I ran PBEsol in the unnamed plane-wave code to find the share of P replaced by As at which EuZn2P2 (P-3m1) reaches a lattice parameter c of 6.8445 Å. The tolerance was 0.0090 Å. The settings available to me are 0, 16.7, 66.7, 83.3 and 100 %, and nothing in between.

At 0 %, the first result is 6.7238 Å. My first run sat at the very end of the available settings. Its value came out too low. So the search can only move in one direction. I ran 16.7 % next. The result is 6.7545 Å. The linear estimate from the last two runs is about 66 %. I used 66.7 %, the closest setting, and got 6.8404 Å. This one is within the tolerance. The search is finished.